We search 8 films that contain antimony for a crystal whose ionisation energy is 5.057 eV to within 0.050 eV. Each candidate is calculated separately with HSE03, using VASP. The structures were not relaxed with the method used for these calculations. They come from an earlier relaxation with PBEsol.

The table below gives the band gap for each candidate, taken from earlier calculations.

| candidate | crystal structure | film | band gap (eV) |
|---|---|---|---|
| CoSbO4(110) | Imma | 4.2 Å | 2.588 |
| Al6SbAs2P3(100) | C2 | 12.0 Å | 1.321 |
| AlGa3Sb4(010) | Cm | 10.8 Å | 0.893 |
| In2SbAs(110) | – | 9 Å, Sb at the surface | 1.109 |
| Ti2Rh2SbAs(110) | – | 8 Å, Sb at the surface | 0.263 |
| Al2Ga2In2Sb3As3(10-10) | – | 7 Å, Sb at the surface | 0.624 |
| ZnSnSb2(110) | I-42d | 8.9 Å | 0.383 |
| AlGaInBiSb4(100) | I-4 | 6.4 Å | 0.983 |

We can use a trend from earlier results for films that contain antimony: those with a larger band gap mostly show a higher ionisation energy.

ZnSnSb2(110) is the first candidate. Its result is 4.740 eV. This is too low, so we move to a crystal with a larger band gap: Al2Ga2In2Sb3As3(10-10), with 0.624 eV. It gives 4.288 eV. The result for Al2Ga2In2Sb3As3(10-10) moved away from the target, against the rule of thumb, so the band gap is not the only factor. We continue the search. Since the result is below the target, the next candidate should have a larger band gap. We choose Al6SbAs2P3(100) (1.321 eV), which gives 5.624 eV. From a straight line through the two most recent results, the target corresponds to a band gap of about 1.025 eV. The closest remaining crystal is AlGaInBiSb4(100) (0.983 eV), with a result of 5.037 eV. This crystal meets the target within the tolerance, and no further candidates need to be checked.